Finding the pressure that gives Ag2O (Pn-3m) the density we want

Here is how I looked for the pressure that brings the density of Ag2O (Pn-3m) to 7.831 g/cm³, within 0.080 g/cm³. All runs used r2SCAN in GPAW. Keep in mind that the calculations can only be done at 0, 3, 6 and 12 GPa.

The first run, at 3 GPa, gave 7.380 g/cm³. With the current value too low, and given that pressure raises the density, the sensible next step was 6 GPa. It produced 7.599 g/cm³. A straight line through the last two runs reaches the target at about 9.2 GPa. The nearest setting available is 12 GPa, which gave 7.974 g/cm³. Neither of the adjacent settings 6 GPa and 12 GPa gets within the tolerance, although 7.831 g/cm³ lies between what they give. The best of them is 12 GPa, with 7.974 g/cm³. By linear interpolation the target would be reached at about 9.7 GPa, which is not one of the available settings.